The aim is to find the biaxial strain in the (10-10) plane at which NbMoN2 (P-3m1) has a strain normal to the plane of -1.6 %, to within 0.2 %. Calculations were carried out with PBE in the unnamed code. The setting may take the values -2.4, -1.2, +1.2 and +2.4 % and no others.

The value obtained at +1.2 %, the starting point, is -0.9 %.

The result up to this point is too high. Given that a crystal that is stretched in a plane usually gets thinner across it, the setting +2.4 % is taken next, and it gives -1.7 %. The result is within the tolerance, so no further runs are needed. The search required two runs in total.